This search looks for the biaxial strain in the (001) plane at which the density of Si2GeSn3N8 (Pm) comes to 5.30 g/cm³, within 0.01 g/cm³. Each run uses PET-MAD-S 1.6 in UPET 0.3.1. Only the values -2, -1, 0, +1 and +2 % can be sampled in the calculations.

The starting point is 0 %. It gives 5.17 g/cm³. The last value was too low. It is known that stretching a crystal usually lowers its density. This points to -2 % as the next setting. The run gave 5.30 g/cm³. This is within the tolerance of the target. The search ends here.